**A target surface energy among films with (110) faces**

The question is which of 11 films with (110) faces has a surface energy of 0.72 J/m², within 0.08 J/m². We calculate the surface energy one candidate at a time, with PBE in GPAW. Earlier calculations give the mean nearest-neighbour distance of each candidate, as listed below.

| candidate | crystal structure | film | mean nearest-neighbour distance (Å) |
|---|---|---|---|
| SiO2(110) | rutile | 6.0 Å | 1.717 |
| WMoSi4(110) | Cmme | 3.9 Å | 2.406 |
| NaCl(110) | rock salt | 14.1 Å | 2.781 |
| RbKIBr(110) | P4/mmm | 14.1 Å | 3.499 |
| NbBi(110) | I4_1md | 5.5 Å | 2.787 |
| VNi2(110) | Immm | 10.3 Å | 2.463 |
| InP(110) | rock salt | 5.9 Å | 2.710 |
| HfNbCN(110) | P4/mmm | 6.7 Å | 2.191 |
| AlCuS2(110) | I-42d | 3.8 Å | 2.226 |
| ZnNi(110) | P4/mmm | 7.7 Å | 2.486 |
| MnNi2Sn(110) | Heusler | 8.6 Å | 2.542 |

Earlier results for films with (110) faces show that those with a larger mean nearest-neighbour distance mostly have a lower surface energy, and this guides the choice.

1. We start with RbKIBr(110), which gives 0.09 J/m².
2. That is too low, so we turn to a crystal with a smaller mean nearest-neighbour distance: NbBi(110), whose mean nearest-neighbour distance is 2.787 Å. It gives 0.28 J/m².
3. Since the value is too low, we pick a candidate with a smaller mean nearest-neighbour distance. That is ZnNi(110), at 2.486 Å, which yields 1.64 J/m².
4. If we draw a straight line through the last two results, the target falls at a mean nearest-neighbour distance of roughly 2.690 Å. The closest candidate left is InP(110), at 2.710 Å, which yields 0.71 J/m².

That matches the target of 0.72 J/m², so this crystal is the one sought.